## Search over pressure for a given maximum atomic spin moment of CrN (I4/mmm)

Using CP2K 2026.2 with PBEsol, a series of runs is made to locate the pressure at which the maximum atomic spin moment of CrN (I4/mmm) matches 2.438 μB to within 0.005 μB. Only the settings 0, 2.5, 5 and 10 GPa are available for these runs.

A first calculation at 5 GPa returns 2.428 μB. That is too low, but which way to go is not yet known from one run. A trial at 0 GPa gives 2.478 μB. With the results at 0 GPa and 5 GPa on either side of the target, 2.5 GPa is chosen as a point in between, giving 2.454 μB. The search ends without a match. Settings 2.5 GPa and 5 GPa are neighbours, and their results bracket the target of 2.438 μB, yet both fall outside the tolerance. Of the two, 5 GPa comes closest, with 2.428 μB, and linear interpolation puts the target at roughly 4.0 GPa.